My question here is simple: what biaxial strain in the (001) plane brings the elastic constant C11 of SnO2 (rutile) to 230.3 GPa, give or take 2.0 GPa? To find out, I ran PBEsol calculations in Quantum ESPRESSO. The settings available to me were limited to 0, +0.75, +1.5 and +2.25 %.

My first run, at +1.5 %, gives 207.4 GPa. The value is below the target. With only one point I cannot yet tell the direction, so my second run is at 0 %, giving 230.4 GPa. Since this is within the tolerance, there was no need for another run.